The mean nearest-neighbour distance of MgSe (zinc blende) was to be brought to 2.5326 Å, within 0.0020 Å, by choice of the thickness of a film with (110) faces. The runs used PBEsol in VASP. Runs were possible only at the following settings: 4.2, 8.4, 12.6 and 16.8 Å.

At 8.4 Å, the first run gave 2.5167 Å. Too low so far. One run alone could not show the direction, and a second was made at 4.2 Å, with 2.4965 Å. The direction was wrong. The next run was placed on the other side, at 12.6 Å, and gave 2.5316 Å. This was within the tolerance, and the search ended after three runs.